### Crystals that contain arsenic with a given transverse speed of sound

Which of 13 crystals that contain arsenic has a transverse speed of sound of 3.07 km/s, within 0.05 km/s? The transverse speed of sound is calculated with SCAN in VASP, one candidate at a time. Earlier calculations give the mean nearest-neighbour distance of each candidate, listed below.

| candidate | mean nearest-neighbour distance (Å) |
|---|---|
| NaLi2As (Heusler) | 2.762 |
| Al4SbAs3 (P-43m) | 2.496 |
| Al4As3P (P-43m) | 2.413 |
| Al2SbAs (P-4m2) | 2.533 |
| Al4Sb3As (I-42m) | 2.554 |
| AlAs (zinc blende) | 2.456 |
| GaAs (zinc blende) | 2.453 |
| Al3SbAs2 (P3m1) | 2.489 |
| Al2BAsP2 (I-4m2) | 2.233 |
| Al2InAsP2 (I-4m2) | 2.420 |
| InAs (zinc blende) | 2.637 |
| AlAs (wurtzite) | 2.453 |
| Al2GaAsP2 (I-4m2) | 2.382 |

Among crystals that contain arsenic, a larger mean nearest-neighbour distance has mostly gone with a lower transverse speed of sound in earlier results. The choice of the next candidate relies on this, within crystals that contain arsenic only. A first calculation for Al2BAsP2 yields 4.48 km/s. Too high: the search moves to a larger mean nearest-neighbour distance, choosing Al4Sb3As (2.554 Å). The result is 2.91 km/s. The last two results, joined by a straight line, point to a mean nearest-neighbour distance of about 2.521 Å. Of the remaining crystals, Al2SbAs (2.533 Å) is nearest, with 3.06 km/s. This crystal is the one that was looked for. No further candidates are checked.